Which of 12 crystals that contain indium has a maximum zone-centre phonon frequency without LO shift of 156.59 cm⁻¹, within 10.00 cm⁻¹? Candidates are calculated one at a time with PBEsol in GPAW 26.7.0. The table gives the known mean atomic mass for every candidate.

| candidate | mean atomic mass (u) |
|---|---|
| Rb2AlInSe4 (I-42m) | 78.58 |
| ScInPt2 (Heusler) | 137.48 |
| AlInP2 (R3m) | 50.94 |
| NaInTe2 (R-3m) | 98.25 |
| Rb2GaInSe4 (I-42m) | 83.92 |
| InNiBi (half-Heusler) | 127.50 |
| RbInSe2 (R-3m) | 89.56 |
| InAgO2 (R-3m) | 63.67 |
| GaInSbAs (R3m) | 95.31 |
| In3Sb2As (Imm2) | 110.48 |
| InCu2Au (P-3m1) | 109.72 |
| AlInPt (half-Heusler) | 112.29 |

Earlier results for crystals that contain indium show that those with a higher mean atomic mass mostly have a lower maximum zone-centre phonon frequency without LO shift. This guides the choice among the candidates.

The first candidate is AlInPt, with a maximum zone-centre phonon frequency without LO shift of 221.90 cm⁻¹. Too high a result calls for a higher mean atomic mass. The candidate InNiBi, at 127.50 u, gives 147.24 cm⁻¹. The result agrees with the target of 156.59 cm⁻¹ within the tolerance. This crystal is the one looked for.